We seek the biaxial strain in the (0001) plane at which Ga3AlAs4 (P3m1) has a minimum direct gap of 1.856 eV, to within 0.009 eV. The answer comes from PBE0@PBE calculations run in GPAW. Before these calculations, all structures had been relaxed with PBEsol. No settings other than 0, +0.5, +1 and +1.5 % can be run.

At 0 %, the first calculation gives 2.043 eV. The opening run, at an outermost setting, returned a value above the target. All remaining candidates lie on one side of it. The search continues with +1 %, which gives 1.935 eV.

Drawing a straight line through the two latest points places the target near +1.73 %. The run is made at +1.5 %, the nearest available setting, and gives 1.860 eV. This lies within the tolerance of the target, and the search ends.

The complete sequence of runs is given in the table that follows.

```
strain (%)  minimum direct gap (eV)
0                             2.043
1                             1.935
1.5                           1.860
```